We search for the pressure at which the volume per atom of AlGaSbAs (P3m1) reaches 24.971 Å³ within 0.070 Å³, using MACE-MPA-0 calculations in MACE 0.3.16. The available settings are limited to 0, 1, 2 and 4 GPa.

The search begins at 0 GPa, which gives 26.492 Å³. So far the result is too high. From physics, pressure lowers the volume per atom. This points to 1 GPa, and the run gives 26.066 Å³. From a straight line through the two most recent runs, the target lies at roughly 3.6 GPa. At 4 GPa, the closest available setting, we find 25.015 Å³. This satisfies the tolerance, and the search concludes.

All runs from the procedure above appear in the following table in the order we carried them out.

| pressure (GPa) | volume per atom (Å³) |
|---|---|
| 0 | 26.492 |
| 1 | 26.066 |
| 4 | 25.015 |